We search among 10 crystals of space group Pm that contain arsenic for one with a band gap of 0.321 eV within 0.050 eV, computing one candidate after the other with PBEsol in VASP 6.6.1. We start from the formation energy of the candidates, which earlier calculations provide and the following table shows.

| candidate | formation energy (eV/atom) |
|---|---|
| Ga4SbAsP2 | -0.2536 |
| Al4Ga4SbAs7 | -0.3338 |
| TaNbAs2O8 | -2.0192 |
| GaB2AsN4 | -0.1980 |
| AlGa3BiAs3 | -0.1849 |
| Al5InAs5P | -0.3995 |
| Al8Sb3As2P3 | -0.3106 |
| Al8SbAs7 | -0.3771 |
| AlIn2AsN2 | -0.1565 |
| Ga3InAs2N2 | -0.1382 |

Among crystals of space group Pm that contain arsenic, a higher formation energy mostly goes with a smaller band gap, according to earlier results. This guides our choice of candidates.

We start with Al8SbAs7, which gives 1.173 eV. We need a higher formation energy and take Ga3InAs2N2, with -0.1382 eV/atom. It returns 0.000 eV. A linear estimate from the last two results suggests a formation energy of roughly -0.2036 eV/atom. The closest remaining candidate is GaB2AsN4 (-0.1980 eV/atom), which yields 0.000 eV. The result falls short of the target. Next comes Al4Ga4SbAs7, whose formation energy is lower at -0.3338 eV/atom, and it yields 0.352 eV. This meets the target 0.321 eV, so this crystal is the one we look for. The search ends after four runs.